# Finding the biaxial strain in the (010) plane that gives Si4Ge6SnPb (Pm) the wanted mean nearest-neighbour distance

The goal is a mean nearest-neighbour distance of 2.418 Å for Si4Ge6SnPb (Pm), within 0.004 Å. We vary the biaxial strain in the (010) plane and calculate each setting with PET-OMat-S in UPET. We can run the calculations only at -4.5, -3, -1.5 and 0 %.

At 0 %, the first calculation yields 2.452 Å. So far the result is too high. We know that stretching a crystal usually moves its atoms apart, so the next run uses −3 % and gives 2.409 Å. The target lies between the results at −3 % and 0 %, so we try −1.5 %, which lies between them. It gives 2.429 Å. Our runs at −3 % and −1.5 % enclose 2.418 Å, but both miss it by more than the tolerance, and no setting lies between them. We therefore report −3 % as the closest, with 2.409 Å. A linear estimate places 2.418 Å at about −2.3 %.